We look for the share of Ag replaced by Cu at which AgBr (rock salt) has a longitudinal speed of sound of 3.45 km/s, within 0.03 km/s, using PBEsol in VASP. Only the settings 0, 25, 50, 75 and 100 % are available for runs.

We start at 50 % and obtain 3.36 km/s. The result lies too low. A single run shows no direction, so we add one at 0 %, giving 3.12 km/s. A linear estimate from the last two runs puts the target near 69 %. We run at 75 %, the closest setting available, and get 3.50 km/s. No setting meets the target of 3.45 km/s. The neighbouring settings 50 % and 75 % give results on either side of it, but neither falls within the tolerance. The closer one is 75 %, with 3.50 km/s. A straight line between the two results reaches the target at about 66 %.